To determine at which pressure the lattice parameter a of BaSrHf2O6 (P4/mmm) comes to 4.136 Å (within 0.003 Å), we performed a series of r2SCAN calculations with VASP. Runs can be carried out only at 0, 3, 6 and 9 GPa, with no intermediate settings.

At 3 GPa, the initial run returns 4.112 Å. So far the value is too low. It is known that pressure usually shortens the lattice parameters, and the search therefore continues with 0 GPa, for which we obtain 4.134 Å. This agrees with the target of 4.136 Å within the tolerance, and the search therefore ends here.